For 12 crystals of four elements, the minimum direct gap is computed candidate by candidate with LDA in SIESTA until one reaches 0.33 eV within 0.07 eV. Input structures were relaxed with PBE+D3(BJ) in a separate step.

Prior values of mean atomic mass for every candidate are given in the table below.

```
candidate,structure,mean atomic mass (u)
ZrHfI2N2,R3m,91.9
WMoTeS3,P3m1,83.9
InAuP2O6,C2,47.0
Hf2TiSnS8,Cm,65.0
Ta2PtP3F3,Cm,78.5
BiSb3Te2Se4,R3m,114.5
WMoSe2S2,P3m1,83.6
YInSe2S,R3m,78.7
ZrHfSe2S2,Cm,82.0
ZrHfTi2O8,Pmm2,41.1
HfTi2GeO8,Pmm2,39.6
Al2SbPO8,P222,27.9
```

Among crystals of four elements, previous calculations indicate that those with a higher mean atomic mass mostly have a smaller minimum direct gap, which is used to select the next candidate.

1. Starting with InAuP2O6, the minimum direct gap is 0.51 eV.
2. The next candidate, Hf2TiSnS8, has a higher mean atomic mass of 65.0 u, chosen because the last result was too high. Its result is 0.49 eV.
3. Since the result is too high, the next candidate has a higher mean atomic mass. Ta2PtP3F3, with 78.5 u, gives 0.63 eV.
4. The value for Ta2PtP3F3 does not follow the expected dependence on mean atomic mass. The search proceeds with the remaining candidates. The next candidate, WMoTeS3, has a higher mean atomic mass of 83.9 u, chosen because the last result was too high. Its result is 1.24 eV.
5. The rule of thumb fails for WMoTeS3, showing that mean atomic mass is an incomplete guide. Further candidates are evaluated. Since the result is too high, the next candidate has a higher mean atomic mass. BiSb3Te2Se4, with 114.5 u, gives 0.28 eV.

As this result lies within tolerance of the target value, this crystal is the one sought.